To find the share of Zr replaced by Ti giving ZrN (rock salt) a volume per atom of 11.84 Å³ (tolerance 0.10 Å³), a series of PET-OMAD-S calculations was carried out in UPET. Calculations are available only at 0, 33.3, 66.7 and 100 %.

At 100 %, the first calculation gives 9.28 Å³. A value below the target from the first run, taken at an end of the range, leaves only one direction open. Next in that direction is 33.3 %, with a result of 11.02 Å³. The last two runs, joined by a straight line, reach the target at approximately 2 %. The next run is therefore at 0 %, which gives 11.78 Å³. This lies within the tolerance, so the search ends here.